The target is a minimum direct gap of 3.757 eV for SnSiO4 (Cmmm), within 0.007 eV. The setting to vary is the strain along [001] under uniaxial stress. Each run uses G0W0@PBE in VASP. The geometry of each crystal was first relaxed with PBE. The search is limited to the settings -1, -0.5, 0, +0.5 and +1 %.

The search begins at 0 %. This gives 3.689 eV. The value lies below the target. The direction is not yet known. So we try -1 %, which gives 3.759 eV. This is close enough. The search is complete after two runs. An interpolation between the runs puts exactly 3.757 eV at about -0.971 %.